The aim here is to find the strain along [110] under uniaxial stress that gives Si2GeC (P-4m2) a uniaxial stress of -1.1 GPa, within 0.2 GPa. All runs use PBE, in CP2K 2026.2. The available runs are limited to -1.6, -0.8, +0.8 and +1.6 %.

The first run, at +0.8 %, gives 1.2 GPa.

So far the value is too high. It is known that more stretching needs more tensile stress. The search therefore moves to -0.8 %, which gives -1.2 GPa.

The result is close enough to the target. The search took two runs.

Interpolation between the runs puts the exact value of -1.1 GPa at about -0.733 %.